Which of 14 films with (11-20) faces has an ionisation energy of 5.45 eV, within 0.07 eV, is settled here by calculating the candidates one after another with RPBE in GPAW 26.7.0. Before these calculations, all structures were relaxed with PBE.

The table below lists the band gap of each candidate, taken from earlier calculations.

| candidate | crystal structure | film | band gap (eV) |
|---|---|---|---|
| Pb2TeSe(11-20) | R-3m | 9.0 Å | 1.13 |
| LaLu2YO6(11-20) | – | 8 Å, Y at the surface | 2.45 |
| RbAsF6(11-20) | R-3 | 3.9 Å | 5.43 |
| AlGaB2N4(11-20) | P3m1 | 4.3 Å | 1.57 |
| Zn2SeS(11-20) | P3m1 | 5.9 Å | 2.55 |
| GaAlSb2(11-20) | P3m1 | 11.0 Å | 0.99 |
| Ga2AsN(11-20) | P3m1 | 7.3 Å | 0.61 |
| GaCuPCl(11-20) | R3m | 7.7 Å | 1.87 |
| MgCd2Te3(11-20) | P3m1 | 4.7 Å | 2.46 |
| GaAlN2(11-20) | P3m1 | 4.8 Å | 1.58 |
| TiSiC2(11-20) | P3m1 | 4.9 Å | 0.42 |
| ZnBeSe2(11-20) | P3m1 | 5.8 Å | 2.89 |
| ZnCdO2(11-20) | P3m1 | 6.9 Å | 0.97 |
| Ge(11-20) | P6_3/mmc | 12.2 Å, H-capped | 0.95 |

As earlier results for films with (11-20) faces show, those with a larger band gap tend to have a higher ionisation energy, which serves as a guide in choosing candidates. The first candidate is RbAsF6(11-20), with an ionisation energy of 9.03 eV. The result is too high, so the next candidate should have a smaller band gap: GaAlN2(11-20), at 1.58 eV, which gives 5.30 eV. From a straight line through the last two points, a band gap of about 1.73 eV should meet the target. The nearest candidate left is GaCuPCl(11-20), at 1.87 eV, giving 5.36 eV. The result is too low, so the next candidate should have a larger band gap: MgCd2Te3(11-20), at 2.46 eV, which gives 5.48 eV. The tolerance is satisfied, which identifies this crystal as the one the search was looking for.